# Searching crystals of the NiAs type for a wanted Fermi velocity

Which of 10 crystals of the NiAs type has a Fermi velocity of 2.537 ×10⁵ m/s, within 0.300 ×10⁵ m/s? We calculate the Fermi velocity with r2SCAN in GPAW, one candidate at a time.

Known in advance: the mean atomic mass of each candidate. Here it is:

```
candidate  mean atomic mass (u)
NbAs                       83.9
CoAs                       66.9
CrTe                       89.8
CoCu                       61.2
CoSb                       90.3
CoBi                      134.0
AuSn                      157.8
CoP                        45.0
VN                         32.5
AsTe                      101.3
```

Earlier results for crystals of the NiAs type show that a higher mean atomic mass mostly goes with a higher Fermi velocity. This guides the choice.

The first candidate is CoCu. Its Fermi velocity comes out at 5.131 ×10⁵ m/s.

The result is above the target. Next: a crystal with a lower mean atomic mass, namely VN (32.5 u). Result: 2.616 ×10⁵ m/s.

So this is the crystal we were looking for.